Screening of point defects in crystals that contain oxygen for a target substitution energy

Which of 15 point defects in crystals that contain oxygen has a substitution energy of −2.796 eV within 0.300 eV? To answer this, candidates were calculated one after another using MACE-MPA-0 as implemented in MACE 0.3.16.

The change in volume per atom of each candidate, as known from earlier calculations, is listed in the table below.

```
candidate   crystal structure                      defect  change in volume (%)
Zn2SiSnO6              P2_1/c  Al-doped, cell of 40 atoms                  1.13
GeO2                   P3_121  Bi-doped, cell of 27 atoms                  8.10
Si3GeO8                   P-4  Al-doped, cell of 24 atoms                  4.42
KLaHf2O6                I-42m  Na-doped, cell of 40 atoms                 −0.56
MgTiB2O6                  R-3  Sb-doped, cell of 40 atoms                  0.77
ZrTi2Pb3O9               Cmm2  Al-doped, cell of 30 atoms                 −1.94
ZnAlNO                 Pmc2_1  As-doped, cell of 32 atoms                  4.56
Mg5ZnO6                  P2/m  Cu-doped, cell of 48 atoms                 −0.08
Hf3SiO8                  Immm  Al-doped, cell of 48 atoms                  1.04
AlGaGeO5                   Pc  Cd-doped, cell of 32 atoms                  4.66
ScGaIn2O6                  R3  Al-doped, cell of 40 atoms                 −0.82
HfSiSn2O8                C2/m  Al-doped, cell of 36 atoms                 −2.49
Hf3TiO8                 P-43m  Nb-doped, cell of 48 atoms                  0.55
HfAl2CdO6               P-3m1  Cu-doped, cell of 40 atoms                 −2.12
Mg3Zn2CdO6               P3m1  Bi-doped, cell of 36 atoms                  4.49
```

The choice of the next candidate draws on earlier results for point defects in crystals that contain oxygen, in which a larger change in volume per atom was mostly accompanied by a higher substitution energy.

For Al-doped ZrTi2Pb3O9, taken first, the result is 1.983 eV. Being above the target, this result points to a smaller change in volume per atom. Al-doped HfSiSn2O8, with −2.49 %, was therefore calculated next and gives −2.552 eV. This crystal is therefore the one sought, and the search ends here.